A screen of crystals that contain silver by maximum zone-centre phonon frequency without LO shift

Here the question is which of 10 crystals that contain silver gives a maximum zone-centre phonon frequency without LO shift of 353 cm⁻¹. A deviation of 10 cm⁻¹ is allowed. The maximum zone-centre phonon frequency without LO shift is calculated candidate by candidate, using MACE-MPA-0 in MACE 0.3.16. The volume per atom of every candidate is known from earlier calculations. Here they are.

```json
[
  {"candidate": "Cd2AgAu (Heusler)", "volume per atom (Å³)": 19.33},
  {"candidate": "CoCu2Ag (Pmmm)", "volume per atom (Å³)": 13.30},
  {"candidate": "Ag3Ru (Cu3Au type)", "volume per atom (Å³)": 17.08},
  {"candidate": "SrAg4P2 (R-3m)", "volume per atom (Å³)": 20.16},
  {"candidate": "AlAg (WC type)", "volume per atom (Å³)": 16.88},
  {"candidate": "Ni3Ag2Sn2 (Cm)", "volume per atom (Å³)": 17.20},
  {"candidate": "LiAgBi2O6 (R3)", "volume per atom (Å³)": 13.57},
  {"candidate": "NbAl5AgW2 (Fmm2)", "volume per atom (Å³)": 15.86},
  {"candidate": "Ti2AgSbO6 (R3)", "volume per atom (Å³)": 14.34},
  {"candidate": "LiAg (CsCl type)", "volume per atom (Å³)": 16.09}
]
```

Earlier results for crystals that contain silver show a trend. Those with a larger volume per atom mostly have a lower maximum zone-centre phonon frequency without LO shift. This guides the choice.

The first calculation is for AlAg. It gives a maximum zone-centre phonon frequency without LO shift of 228 cm⁻¹. The result is below the target. A crystal with a smaller volume per atom is needed. NbAl5AgW2 has a volume per atom of 15.86 Å³, and it gives 347 cm⁻¹. This meets the target. The crystal is NbAl5AgW2, with 347 cm⁻¹.